# Biaxial strain in the plane normal to [111] required for a target pressure in PbSe (rock salt)

For PbSe (rock salt), the biaxial strain in the plane normal to [111] is varied until the pressure is within 0.1 GPa of -0.3 GPa. The runs use r2SCAN in the unnamed code. Results can be obtained for -0.79, -0.55, +0.67 and +3.29 %, and for no setting in between or beyond.

A first run at -0.79 % yields 0.4 GPa.

So far the result is too high. It is known that stretching a crystal lowers the pressure in it. This points to +0.67 % as the next setting, and it gives -0.3 GPa.

This meets the target: at +0.67 %, the result is -0.3 GPa, after two runs in total.